**Crystals that contain scandium with a given transverse speed of sound**

The transverse speed of sound of 11 crystals that contain scandium is calculated one by one with MACE-MPA-0+D3(BJ) in MACE until one comes to 1.3 km/s within 0.1 km/s. The candidates and their mean atomic masses, known in advance:

| candidate | mean atomic mass (u) |
|---|---|
| Cs2ScCoBr6 (P-3m1) | 84.91 |
| ScAlBi2O6 (P-6m2) | 58.59 |
| ScTaSi2O8 (I-4m2) | 34.17 |
| ScAlBi2O6 (R3) | 58.59 |
| YSc2Al2N5 (R3m) | 30.28 |
| ScInO3 (R32) | 41.55 |
| ScZn2Ga3O8 (R-3m) | 36.63 |
| ScAlO3 (C2/m) | 23.99 |
| Y2Sc4InN7 (I4mm) | 40.75 |
| YSc7In4N12 (I4mm) | 42.96 |
| YScTa2O8 (P2) | 51.98 |

In earlier results for crystals that contain scandium, those whose mean atomic mass is higher mostly have a lower transverse speed of sound. The selection follows this rule, restricted to crystals that contain scandium. First candidate: Y2Sc4InN7, giving 5.0 km/s. The result exceeds the target. Next is Cs2ScCoBr6, whose mean atomic mass is higher at 84.91 u, and it gives 1.3 km/s. The value lies within the tolerance, so this crystal is the answer to the search.